# Biaxial strain in the (001) plane as a means of setting the density of HfSi (Pnma)

The aim is to identify the biaxial strain in the (001) plane for which HfSi (Pnma) exhibits a density of 10.25 g/cm³ within 0.02 g/cm³. The calculations employ PBE as implemented in GPAW. The set of settings at which runs were possible comprises -3, -2, -1 and 0 % and no others.

The first run, at 0 %, gives 9.95 g/cm³.

The current value is too low. As stretching a crystal usually lowers its density, the appropriate next setting is -2 %, for which the calculation returned 10.25 g/cm³. The result agrees with the target of 10.25 g/cm³ within the tolerance, which concludes the search.